### Searching crystals that contain palladium for a target maximum zone-centre phonon frequency without LO shift

The aim is to find a crystal among 13 crystals that contain palladium whose maximum zone-centre phonon frequency without LO shift is 246 cm⁻¹, accurate to 9 cm⁻¹. Candidates are run one at a time with PET-OMat-S in UPET.

The following table lists the candidates together with their mean atomic mass, known beforehand.

```
candidate           mean atomic mass (u)
PdTe (rock salt)                     117
Fe3PdIr3 (R3)                        122
PdRuSi2 (P2_1/m)                      66
CrNiPdPt (Cmmm)                      103
HfCoPdSi2 (Cmme)                      80
MnFe2Pd3 (P4/mmm)                     81
CoPd6Pt (R-3m)                       112
Y2CdPdSn4 (P4/mmm)                   109
PdSi2 (P6_3/mmc)                      54
MgZn2Pd (Heusler)                     65
Co2PdPt (Pmmm)                       105
Pd3Pt5 (I4/mmm)                      162
CePd2P2 (I4/mmm)                      83
```

The choice is guided by earlier results for crystals that contain palladium, in which candidates with a higher mean atomic mass mostly have a lower maximum zone-centre phonon frequency without LO shift.

Starting with Co2PdPt, the result is 213 cm⁻¹. Too low, then, so we look for a lower mean atomic mass and pick CrNiPdPt (103 u). The result is 252 cm⁻¹. This is the crystal in question, found after two runs.